To find a crystal among 16 films that contain aluminium with a surface energy of 1.81 J/m², within 0.05 J/m², the candidates were calculated one by one with PET-MAD-S 1.6+D3(BJ), using UPET 0.3.1. The mean nearest-neighbour distance of each candidate was already known from earlier calculations and is listed below.

\begin{tabular}{lrrr}
\hline
candidate & crystal structure & film & mean nearest-neighbour distance (Å) \\
\hline
AlInO3(10-10) & P6\_3/mmc & 5.6 Å & 1.89 \\
Al4GeO8(001) & C2/m & 7.6 Å & 1.78 \\
ScAlN2(110) & P4/mmm & 6.4 Å & 2.06 \\
Al2GaInO6(10-10) & P-3m1 & 8.2 Å & 1.87 \\
MgAl2C2(10-11) & P-3m1 & 10.5 Å & 2.07 \\
AlSb(110) & zinc blende & 15.4 Å & 2.65 \\
AlGa2P3(100) & I-4m2 & 3.9 Å & 2.29 \\
Sc4AlInN6(010) & Cmmm & 13.4 Å & 2.13 \\
Sc3Al2N5(110) & I4/mmm & 6.5 Å & 2.05 \\
Al2InSb3(11-20) & P3m1 & 4.5 Å & 2.65 \\
Sc5AlN6(100) & C2/m & 6.7 Å & 2.14 \\
BaAl2Te4(100) & I422 & 16.9 Å & 2.76 \\
Al2In2As3P(010) & Cm & 10.3 Å & 2.44 \\
Al2In2AsN3(010) & Cm & 5.3 Å & 1.98 \\
AlGa4P5(11-20) & R3m & 3.8 Å & 2.29 \\
Al2GaP3(11-20) & P3m1 & 7.8 Å & 2.32 \\
\hline
\end{tabular}

Among films that contain aluminium, earlier results had shown that a larger mean nearest-neighbour distance was mostly accompanied by a lower surface energy. I used this to choose the next candidate.

Starting with BaAl2Te4(100), the surface energy was found to be 0.30 J/m². As the result lay below the target, Al4GeO8(001) was taken next for its smaller mean nearest-neighbour distance of 1.78 Å, and it gave 1.78 J/m². This crystal met the target within the tolerance, which concluded the search after two runs.